I wanted to find, among 16 crystals of space group Cm, one with a mean nearest-neighbour distance of 2.06 Å give or take 0.03 Å. Each candidate was calculated in turn with PET-OMat-S in UPET. Here are the candidates with their known mean atomic mass:

\begin{tabular}{lr}
\hline
candidate & mean atomic mass (u) \\
\hline
Sc3AlIn2N6 & 39.63 \\
Y3Sc2In3N8 & 50.82 \\
Sc3AlGa2N6 & 32.11 \\
TaNb2Al7Ni2 & 56.09 \\
Al3GaIn2SbAs5 & 73.06 \\
GeSnSb2Te5 & 119.21 \\
Ag2As2Te2SeS3 & 79.59 \\
Al4Ni4CuIr & 59.85 \\
Al3GaB2As4P2 & 44.49 \\
Hg4TeSeS2 & 134.13 \\
YZr2Al3Ni3 & 58.71 \\
In3NiSn & 104.37 \\
GaAgHg2SeS3 & 94.24 \\
Mg5CdSe6 & 58.98 \\
Si2Ge3Sn2C & 65.44 \\
Al3GaB2As5P & 48.16 \\
\hline
\end{tabular}

Earlier results for crystals of space group Cm suggest that the mean nearest-neighbour distance is mostly larger when the mean atomic mass is higher. That guided my choice.

For Al4Ni4CuIr, my first candidate, the mean nearest-neighbour distance is 2.47 Å. Since the value is too high, the next choice is Sc3AlGa2N6, whose mean atomic mass is lower at 32.11 u. The result is 1.99 Å. A linear estimate from the last two results gives a mean atomic mass of roughly 36.16 u, so I went with Sc3AlIn2N6 (39.63 u), the closest left, and got 2.19 Å. Going through my results again, the search rule says the crystal I want should have a mean atomic mass somewhere from 32.11 u to 39.63 u. I checked the candidates I haven't run yet, and none of them lands there. The closest value I have is 1.99 Å, for Sc3AlGa2N6, so I'll leave the search at that.